For Ti3Co3SiGe2 (P-6), the mean nearest-neighbour distance depends on the biaxial strain in the (0001) plane. Runs with PBEsol in VASP find the biaxial strain in the (0001) plane that gives 2.405 Å, within 0.002 Å. The choice of setting is limited to -2, -1, 0, +1 and +2 %.

The search starts at +2 %. The result is 2.415 Å.
The value is too high. We know that stretching a crystal usually moves its atoms apart. So we move to +1 %. The result is 2.406 Å.
The result is close enough to the target. No further run is needed.